Finding the biaxial strain in the (001) plane at which MgGa2O4 (spinel) reaches a target volume per atom

Which biaxial strain in the (001) plane gives MgGa2O4 (spinel) a volume per atom of 10.872 Å³, to within 0.020 Å³? This is determined by calculations with PBE in VASP. Calculations are limited to -2, -1, 0, +1 and +2 %.

Run 1, at 0 %: 10.801 Å³.

The search moves to +2 %, because the value is too low and stretching a crystal usually gives it more volume. At +2 % the result is 10.966 Å³.

A linear estimate from the last two runs puts the target near +0.9 %. The next run is at +1 %, the closest setting available, and gives 10.884 Å³.

This is within the tolerance, and the search ends after three runs.

The table lists every run above in the order of execution.

| strain (%) | volume per atom (Å³) |
|---|---|
| 0 | 10.801 |
| 2 | 10.966 |
| 1 | 10.884 |